Candidates: 15 crystals that contain zinc. Wanted: a volume per atom of 27.08 Å³, tolerance 0.70 Å³. The volume per atom is computed candidate by candidate with r2SCAN in GPAW 26.7.0. The mean atomic mass is already known for every candidate:

| candidate | structure | mean atomic mass (u) |
|---|---|---|
| ScZn | CsCl type | 55.2 |
| Zn2SeS | R3m | 60.4 |
| Zn3Al3As2PS3 | Cm | 46.2 |
| CsZnCl3 | cubic perovskite | 60.9 |
| Mg2ZnCdTe2O2 | Pm | 64.2 |
| ZnCu2GeS4 | I-42m | 49.2 |
| TiZnAg2 | Heusler | 82.2 |
| LiZnP | half-Heusler | 34.4 |
| Mg3Zn2CdTe6 | P31m | 90.1 |
| Zn2CdHg3Te6 | Cm | 134.2 |
| LiZn2Rh | Heusler | 60.2 |
| ZnCu2GeTe4 | I-4 | 96.9 |
| ZnCd2Te2Se | Imm2 | 104.1 |
| HfZnCu2S4 | I-4 | 62.4 |
| TiZnTl2S4 | C2/m | 81.3 |

Known trend for crystals that contain zinc: mean atomic mass and volume per atom mostly rise together. The choice of candidates follows this. First: CsZnCl3. Result: 25.13 Å³. That is too low. Next comes a crystal with a higher mean atomic mass: Mg2ZnCdTe2O2, at 64.2 u. It gives 19.88 Å³. The result for Mg2ZnCdTe2O2 moved away from the target, against the rule of thumb. The mean atomic mass is not all that counts. The search goes on. Since the value is too low, the next choice is ZnCu2GeTe4, whose mean atomic mass of 96.9 u is higher. It yields 27.06 Å³. This is the crystal the search was for. The search ends.